This section determines, by calculation with PBEsol in VASP, the strain along [001] under uniaxial stress that gives Fe2CoNi5 (Pmmm) a volume per atom of 10.543 Å³ to within 0.007 Å³. At settings other than -2.4, -1.2, 0, +1.2 and +2.4 %, no runs could be done.

The first run, at 0 %, gives 10.578 Å³. It is known that stretching a crystal usually gives it more volume. With the current value too high, the search therefore moves to -1.2 %, where the result is 10.544 Å³. With this value the tolerance is met, and the search is complete.